# Search over biaxial strain in the (110) plane for a target in-plane stress of Hf2SiGeO8 (I-4)

To find out which biaxial strain in the (110) plane brought the in-plane stress of Hf2SiGeO8 (I-4) to -8.657 GPa (within 0.900 GPa), I did a series of calculations in MACE 0.3.16 with MACE-MPA-0. The set of settings open to calculation was -2.4, -1.2, +1.2 and +2.4 %, and nothing else.

Starting at -1.2 %, I got -4.559 GPa. With the result too high, I used the fact that more stretching needs more tensile stress to pick the side of the next step. -2.4 % gave -9.264 GPa. At -2.4 % the result was -9.264 GPa, which met the target of -8.657 GPa. That made two runs altogether. If one interpolates between the runs, -8.657 GPa exactly would fall at about -2.25 %.